### Matching a required bulk modulus within crystals of space group R3m

The task is to identify which of 10 crystals of space group R3m reaches a bulk modulus of 80 GPa within 5 GPa. Calculations with MACE-MPA-0 in MACE treat one candidate at a time. For each candidate, the volume per atom is known from earlier calculations and is given below.

```json
[
  {"candidate": "GaCuO2", "volume per atom (Å³)": 12.601},
  {"candidate": "SrCaRh3O8", "volume per atom (Å³)": 13.701},
  {"candidate": "InAsO3", "volume per atom (Å³)": 16.103},
  {"candidate": "Al4As3P", "volume per atom (Å³)": 22.662},
  {"candidate": "Ga2In5As7", "volume per atom (Å³)": 28.109},
  {"candidate": "B5P4N", "volume per atom (Å³)": 10.501},
  {"candidate": "MgSnSeC", "volume per atom (Å³)": 22.019},
  {"candidate": "Al2GaIn2As5", "volume per atom (Å³)": 25.792},
  {"candidate": "ZrVC2", "volume per atom (Å³)": 13.847},
  {"candidate": "Al4GaSb2As3", "volume per atom (Å³)": 25.840}
]
```

Among crystals of space group R3m, a larger volume per atom mostly goes with a smaller value of bulk modulus, according to earlier results. The search makes use of this.

The calculation for SrCaRh3O8, taken first, yields 107 GPa.

Too high a value calls for a larger volume per atom, so InAsO3 (16.103 Å³) follows. It gives 78 GPa.

This crystal fulfils the condition, which concludes the search.